At what pressure does the lattice parameter a of NbSbO4 (Cmmm) reach 6.8497 Å, within 0.0080 Å? This is determined by calculations with r2SCAN in the unnamed code. Only the settings 0, 4, 8 and 12 GPa are available for runs.

Starting at 0 GPa, the result is 7.0196 Å. The value obtained is too high. Physically, pressure usually shortens the lattice parameters. The search accordingly proceeds to 4 GPa, with a result of 6.9630 Å. By a linear estimate from the last two runs, the target lies near 12.0 GPa. The closest available setting, 12 GPa, gives 6.8525 Å. This result, 6.8525 Å at 12 GPa, meets the target of 6.8497 Å. The search ends after three runs.

For reference, the runs are collected in the following table in the order carried out.

```
pressure (GPa)   a (Å)
0               7.0196
4               6.9630
12              6.8525
```